This search concerns FeNi2Pt (Pmmm). We want its Fermi velocity to come to 2.567 ×10⁵ m/s, within 0.010 ×10⁵ m/s, by choosing the biaxial strain in the (001) plane. Each setting is calculated with LDA in VASP. Settings in between cannot be run. The allowed settings are -2.4, -1.2, 0, +1.2 and +2.4 %.

At +1.2 %, the first run gives 2.446 ×10⁵ m/s. The value falls short of the target. A second run is needed to see the trend. At +2.4 % we get 2.385 ×10⁵ m/s. The last two runs give a linear estimate of about -1.2 %. The nearest available setting is -1.2 %. There we get 2.562 ×10⁵ m/s. The search ends here. At -1.2 % the value is 2.562 ×10⁵ m/s, which meets the target of 2.567 ×10⁵ m/s. It took three runs.